## Target density for Se2C (Pa-3): a search over pressure

Here the pressure is varied until the calculated density of Se2C (Pa-3) lies within 0.030 g/cm³ of 3.396 g/cm³. All runs use r2SCAN+rVV10 in the unnamed code. The available settings are 0, 0.5, 1, 1.5 and 2 GPa, and runs at any other setting are not possible.

Starting at 0 GPa, the workflow obtains 3.205 g/cm³. The value obtained so far is too low. Because pressure raises the density, the search moves to 1 GPa, which gives 3.514 g/cm³. A linear estimate based on the last two runs gives about 0.62 GPa, and the run at the nearest available setting, 0.5 GPa, results in 3.379 g/cm³. The value is close enough to the target, and the workflow ends the search at this point.